### Which of the crystals that contain tantalum has the wanted density of states near the Fermi level

We look for a crystal among 17 crystals that contain tantalum whose density of states near the Fermi level is 0.619 states/eV per atom, to within 0.040 states/eV per atom. Candidates are calculated one by one with PBEsol in VASP 6.6.1. Earlier calculations give the volume per atom for every candidate, as shown in the following table.

| candidate | volume per atom (Å³) |
|---|---|
| TaWC (P3m1) | 12.947 |
| TaNb2 (I4/mmm) | 17.523 |
| Zr2Ta2CN (P3m1) | 14.702 |
| TaNb3P4 (Imm2) | 15.552 |
| HfTaSi (Fmmm) | 16.798 |
| Ta2Co (antifluorite) | 16.849 |
| HfTa2NbMo4 (P4/mmm) | 16.596 |
| Ta2Nb3P5 (C2/m) | 15.947 |
| Ta2WB6 (R-3m) | 8.948 |
| Ta2NbAl6 (C222) | 16.522 |
| Ta2VP3 (P-6) | 16.573 |
| Ta2Nb2VN5 (P-6m2) | 10.243 |
| TiTaN2 (P-3m1) | 10.165 |
| Ta2NbPN2 (Pm) | 13.130 |
| K2TaBiO6 (P4/mmm) | 13.639 |
| TiTaN2 (P3m1) | 12.332 |
| TaNb3As2N2 (Pmm2) | 13.877 |

Among crystals that contain tantalum, a larger volume per atom has mostly gone with a higher density of states near the Fermi level in earlier results. We use this to pick the next candidate.

1. For the first candidate, HfTa2NbMo4, the density of states near the Fermi level comes out as 0.904 states/eV per atom.
2. The result lies above the target, so the search moves to a smaller volume per atom. Zr2Ta2CN, at 14.702 Å³, gives 0.614 states/eV per atom.

This crystal is the one the search was for. It took two runs to find it.